## Finding the pressure that gives SiO2 (P3_221) the density we want

We want to find the pressure at which SiO2 (P3_221) has a density of 3.30 g/cm³, give or take 0.04 g/cm³. To get there, we run PET-MAD-S 1.6 in UPET 0.3.1. The runs are limited to 0, 4, 8 and 16 GPa, with nothing in between.

At 0 GPa, the result is 2.63 g/cm³. The value so far is too low, and we know that pressure raises the density. That points us to 4 GPa, which gives 2.87 g/cm³. A linear estimate based on the last two runs says about 11.2 GPa. The nearest setting we have is 8 GPa, giving 3.05 g/cm³. The linear estimate from the last two runs puts the target at about 13.6 GPa. At 16 GPa, the nearest option, we get 3.33 g/cm³. That's within the tolerance of the target, so we can stop here.

All the runs we just went through are collected below, in the order they were made.

| pressure (GPa) | density (g/cm³) |
|---|---|
| 0 | 2.63 |
| 4 | 2.87 |
| 8 | 3.05 |
| 16 | 3.33 |